The question is which pressure brings the volume per atom of Ge2Sb2Te5 (P-3m1) to 28.84 Å³, within 0.10 Å³. Calculations with rev-vdW-DF2 in VASP answer it. The set of possible settings is limited to 0, 1, 2, 3 and 4 GPa.

The first run, at 0 GPa, gives 30.18 Å³. So far the result is too high. Since pressure lowers the volume per atom, the next setting is 1 GPa. It gave 29.46 Å³. Fitting a straight line to the last two points puts the target at about 1.9 GPa. The run at 2 GPa, the nearest option, gives 28.85 Å³. This is close enough to 28.84 Å³. The search is complete.